Problem: from 12 crystals that contain thorium, find a crystal with a shear modulus of 77.6 GPa (tolerance 3.0 GPa). The shear modulus is computed with PBEsol in the unnamed code for one candidate at a time.

Values of volume per atom, known from earlier calculations, are as follows for each candidate.

```
candidate   structure  volume per atom (Å³)
Th5Sn3       P6_3/mcm                29.926
ThRu2Si2       I4/mmm                16.907
ThRu2Sn2       I4/mmm                21.100
ThOs2Ge2       I4/mmm                18.028
ThLaZn           Ima2                26.148
Th4As3P         Im-3m                22.945
Th2AlH4        I4/mcm                13.139
Th2SiGe        Pmc2_1                24.188
ThRu2Ge2       I4/mmm                17.846
ThMoB4           Cmmm                11.116
Th4As3PTe4      I-42m                26.156
ThSe        rock salt                25.319
```

For crystals that contain thorium, earlier results suggest that a larger volume per atom usually comes with a lower shear modulus, so the choice follows that trend. We start with ThRu2Si2, which gives 92.7 GPa. A candidate with a larger volume per atom should bring the value down. The next one is ThOs2Ge2, whose volume per atom is 18.028 Å³, and it gives 79.2 GPa. With a result this close to 77.6 GPa, this crystal is the one looked for, and the search is complete.